Among 16 crystals of four elements, we are looking for one whose band gap is 2.01 eV, to within 0.10 eV. Each candidate is calculated in turn with PBEsol in Quantum ESPRESSO.

From earlier calculations, we already know the formation energy of each candidate. The table below lists these values.

| candidate | formation energy (eV/atom) |
|---|---|
| MgScTe2I (I-4m2) | -0.8762 |
| GaAuNCl (R3m) | 0.0741 |
| Ga2Sb2As3P (Cm) | -0.0608 |
| KLaZr2O6 (Amm2) | -3.2858 |
| Sr3HfNb2O9 (P-3m1) | -3.0935 |
| Li8GeSnO8 (Amm2) | -1.9764 |
| MgZrTlIr (F-43m) | -0.2826 |
| Mg2ZrTiO6 (R3) | -3.1144 |
| LiSbSeO (R3m) | -0.8954 |
| AlGa3SbAs3 (Cm) | -0.2666 |
| NaLiTi4O8 (F-43m) | -2.8902 |
| Ni2AgPdSi4 (Pm) | -0.2814 |
| BaSrHN (Cm) | -0.6427 |
| ZrTiCd2O6 (P4/mmm) | -2.1360 |
| Zr2HfTiO8 (R3m) | -3.3573 |
| NiPtMo2Si4 (Pm) | -0.4418 |

Among crystals of four elements, a higher formation energy usually goes with a smaller band gap, according to earlier results. This helps us decide which candidate to try next.

Starting with NaLiTi4O8, we find a band gap of 0.00 eV. We are too low, which points to a crystal with a lower formation energy. With -3.3573 eV/atom, Zr2HfTiO8 fits, and it gives 1.99 eV. This crystal matches the target of 2.01 eV, so the search ends after two runs.